**Searching among crystals of space group R3 for a chosen minimum direct gap**

The aim is to find which of 14 crystals of space group R3 has a minimum direct gap of 5.42 eV, within 0.20 eV. The minimum direct gap is calculated with HSE06@PBE in GPAW 26.7.0, one candidate at a time. Before these calculations, all structures were relaxed with LDA. Each candidate's mean atomic mass, which is already available, is given in the table below.

| candidate | mean atomic mass (u) |
|---|---|
| Hf3Si3N8 | 52.27 |
| Al3GaO6 | 24.67 |
| Ag2SiTeO6 | 46.74 |
| KLiTaNbO6 | 41.59 |
| Mg2GeSnO6 | 33.59 |
| Li2NbSbO6 | 32.45 |
| Na2TaNbO6 | 41.58 |
| MgZn4CdO6 | 41.19 |
| MgHf2ZnO6 | 54.27 |
| Al2GaInSe6 | 71.23 |
| Al2GaInO6 | 33.45 |
| Li2TaSbO6 | 41.26 |
| LiTaNbAgO6 | 48.47 |
| Al2GaInS6 | 43.09 |

Previous work on crystals of space group R3 indicates that a higher mean atomic mass usually accompanies a smaller minimum direct gap. This relation helps decide which candidate to try next.

1. For Al2GaInSe6, the first candidate, the result is 1.29 eV.
2. The value is below the target. The next candidate therefore has a lower mean atomic mass: KLiTaNbO6, at 41.59 u, gives 4.69 eV.
3. A straight line through the last two results puts the target at a mean atomic mass of about 35.23 u. Of the candidates left, Mg2GeSnO6 (33.59 u) comes nearest, and it gave 5.27 eV.

This crystal is therefore the one that was looked for, and the search ends here.